This section asks which pressure gives CsCuCl3 (P6_3/mmc) a lattice parameter c of 5.8944 Å, within 0.0070 Å. Each run is a PBE calculation in VASP. The calculations are limited to a fixed set of settings, namely 0, 0.5, 1, 1.5 and 2 GPa.

The search begins at 0 GPa, with a result of 6.0379 Å. So far the value is too high. Since pressure usually shortens the lattice parameters, the next run moves to the side that this points to, with 0.5 GPa, and gives 5.9959 Å.

A linear estimate from the last two results puts the target near 1.71 GPa. We therefore run at 1.5 GPa, the closest available setting, and obtain 5.9252 Å. A linear estimate through the two most recent results points to about 1.94 GPa. At 2 GPa, the nearest setting available, we get 5.8941 Å. That is within the tolerance, so the search stops here.